For SiO2 (rutile), the task is to find the biaxial strain in the (001) plane at which the in-plane stress equals 3.8 GPa to within 0.9 GPa. The runs below are PBE calculations done in the unnamed code. Keep in mind that the settings are fixed in advance. Only -2, -1, +1 and +2 % can be used.

We start at −1 %. This gives −4.9 GPa. We know that more stretching needs more tensile stress. With the current value too low, this points to +1 % as the next setting, which gives 4.2 GPa. With this result close enough to 3.8 GPa, the search ends after two runs. For exactly 3.8 GPa, interpolation between the runs gives a setting of about +0.91 %.